Which of 12 crystals that contain lead has a volume per atom of 27.9 Å³, within 0.7 Å³? To find out, I calculated the volume per atom for one candidate at a time. I used r2SCAN+SOC in the unnamed code.

The mean atomic mass does not need to be calculated. The table lists it for every candidate.

\begin{tabular}{lrr}
\hline
candidate & structure & mean atomic mass (u) \\
\hline
HfPbO3 & cubic perovskite & 87 \\
PtPbTeSe & P4/mmm & 152 \\
SiGe4Pb3 & P-43m & 118 \\
InRuPb & Imma & 141 \\
HgPb2Te2Se & P-3m1 & 158 \\
CaPb2 & P6\_3/mmc & 151 \\
HgPb5S6 & P-6m2 & 119 \\
Cu2HgPbTe4 & I-42m & 131 \\
SnPbSe2 & P4/mmm & 121 \\
PbS & rock salt & 120 \\
CaPbF4 & P4/mmm & 54 \\
PbBi & P4/mmm & 208 \\
\hline
\end{tabular}

We use a trend to guide the search. For crystals that contain lead, earlier results link a higher mean atomic mass to a larger volume per atom in most cases. The first candidate is CaPb2. Its volume per atom comes out as 32.1 Å³. The last result is above the target. So I looked for a lower mean atomic mass. SnPbSe2 has a mean atomic mass of 121 u and gives 28.3 Å³. This crystal meets the target. No further candidates need to be checked.